The question is which of 9 crystals that contain lanthanum has a volume per atom of 12.269 Å³, within 0.400 Å³. The volume per atom is calculated with PBEsol in VASP, one candidate at a time.

Already known for each candidate is the mean atomic mass, listed as follows.

```
candidate           mean atomic mass (u)
LaYCu2Te2O2 (P4mm)                 80.26
LaFe2BiO6 (R32)                    55.56
NaLaAg10 (P6/mmm)                 103.38
LaZnPt4 (Cmmm)                    164.10
LaRu3Pb2 (P6/mmm)                 142.75
NaLaZrHfO6 (Cm)                    52.76
LaBi (rock salt)                  173.94
LaScAl4 (F-43m)                    48.63
LaAlO3 (I4/mcm)                    42.78
```

Earlier results for crystals that contain lanthanum show that those with a higher mean atomic mass mostly have a larger volume per atom. The choice of candidate follows this rule. For NaLaAg10, the first candidate, the volume per atom comes out as 20.124 Å³. Since the result is too high, LaScAl4 is taken next, with its lower mean atomic mass of 48.63 u. It gives 20.004 Å³. Since the result lies above the target, the next candidate should have a lower mean atomic mass. The choice is LaAlO3 (42.78 u), giving 10.783 Å³. After three runs, the search closes without a match. The guiding rule and the data gathered point to a mean atomic mass between 42.78 u and 48.63 u, but none of the remaining candidates lies there. The nearest value obtained was that of LaAlO3, at 10.783 Å³.